Using FLEUR with PBE, we calculate the minimum direct gap of 8 crystals of space group R-3m, one at a time, until one reaches 2.061 eV within 0.100 eV. All structures had been relaxed with PBEsol before these calculations. The table below gives the known mean atomic mass of every candidate.

\begin{tabular}{lr}
\hline
candidate & mean atomic mass (u) \\
\hline
AlCuO2 & 31 \\
Na3Li2F5 & 18 \\
Sc2AlGa2N5 & 33 \\
AlIn4N5 & 56 \\
LiSbSe2 & 72 \\
Na2ClF & 25 \\
SiSn & 73 \\
Y2AlIn2N5 & 50 \\
\hline
\end{tabular}

Earlier results for crystals of space group R-3m show that those with a higher mean atomic mass mostly have a smaller minimum direct gap, which guides our choice among them.

We start with Na2ClF, which gives 4.320 eV. The value is above the target. The next candidate should have a higher mean atomic mass. Y2AlIn2N5 has 50 u, and it gives 1.667 eV. The result is below the target. Next is Sc2AlGa2N5, with a lower mean atomic mass of 33 u, giving 1.848 eV. Since the value falls short, we try AlCuO2, whose mean atomic mass is lower at 31 u. It gives 2.590 eV. We stop the search after four runs. Our results indicate a mean atomic mass in the range from 31 u to 33 u for the wanted crystal, aiming at 2.061 eV. None of the candidates not yet tried falls within this window. Sc2AlGa2N5's result, 1.848 eV, came closest.